Problem: at which share of Re replaced by Fe does the Young's modulus of TiRe (CsCl type) reach 196.6 GPa, within 2.0 GPa? I answer this with PET-OMAD-S calculations in UPET 0.3.1. Runs are only possible at 0, 25, 50, 75 and 100 %.

My first calculation is at 25 %, and the result is 202.7 GPa.

Too high. I need a second run to see which way to move, and at 0 % I obtain 195.6 GPa.

That is close enough to the target of 196.6 GPa, and I stop.